At which pressure does the mean nearest-neighbour distance of ZnPbTe2 (P-6m2) reach 2.7819 Å, within 0.0006 Å? Calculations with PBE+D3(BJ) in GPAW 26.7.0 answer this. Calculations are available only at the following settings: 0, 0.5, 1 and 1.5 GPa.

At 1.5 GPa, the result is 2.7692 Å.

The value so far is too low. Since pressure usually brings the atoms closer together, the next run moves to 1 GPa, which gives 2.7736 Å.

From the last two runs, a linear estimate gives about 0.06 GPa. The closest available setting, 0 GPa, yields 2.7816 Å.

The search is complete, since the result now meets the target of 2.7819 Å within the tolerance. It used three runs.